**Volume per atom among crystals that contain chlorine**

Which of 13 crystals that contain chlorine has a volume per atom of 24.43 Å³, within 0.40 Å³? The volume per atom is calculated with r2SCAN in VASP 6.6.1, one candidate at a time. The known mean atomic mass of the candidates is as follows.

| candidate | structure | mean atomic mass (u) |
|---|---|---|
| Cs2PdCl6 | Fm-3m | 65.0 |
| Cs3P2Br7Cl2 | Cm | 77.9 |
| LaB2ClO4 | P-1 | 32.5 |
| Cs4Bi3Cl3 | Cm | 126.5 |
| K3ScCl6 | Fm-3m | 37.5 |
| Ca2SnPCl3 | P4/mmm | 48.0 |
| CsAgCl2 | P4/nmm | 77.9 |
| Li3ScCl4F2 | I4/mmm | 24.6 |
| Rb2AlTlCl6 | P4/mmm | 61.5 |
| K6MnCl8 | Fm-3m | 38.2 |
| In6Br5Cl | C2/m | 93.7 |
| La5Sn3Cl | P6_3/mcm | 120.7 |
| AlCuCl4 | P-42c | 38.7 |

The choice is guided by earlier results for crystals that contain chlorine, in which a higher mean atomic mass mostly coincides with a larger volume per atom. A first calculation for Cs2PdCl6 gives 30.40 Å³. The value is too high, so we turn to AlCuCl4, whose mean atomic mass is lower at 38.7 u. Its result is 24.40 Å³. With a result inside the tolerance, this is the crystal sought, found after two runs.